The target is an effective hole mass of 3.34 mₑ, within 0.09 mₑ. The candidates are 10 single layers that contain sulfur. One candidate at a time is calculated with r2SCAN+rVV10 in VASP. Relaxation of the structures was done separately, with PBE+D3(BJ). Earlier calculations give the band gap of each candidate. The table lists these values.

```
candidate  band gap (eV)
MoSeS               1.78
ZrHfS4              1.42
PtSnSe3S            0.97
MoS2                1.90
GaInS2              2.44
Hf2SeS3             1.16
WS2                 2.06
Sn2Se3S             1.06
Sn3Se4S2            1.12
Ga2InSe2S           2.33
```

Earlier results for single layers that contain sulfur show a trend. Those with a larger band gap mostly have a larger effective hole mass. This guides the choice of candidate.

1. First, MoSeS is calculated. It gives 0.64 mₑ.
2. The result falls short. Next comes GaInS2, with a larger band gap of 2.44 eV. The calculation gives 3.37 mₑ.

This crystal is the one that was looked for.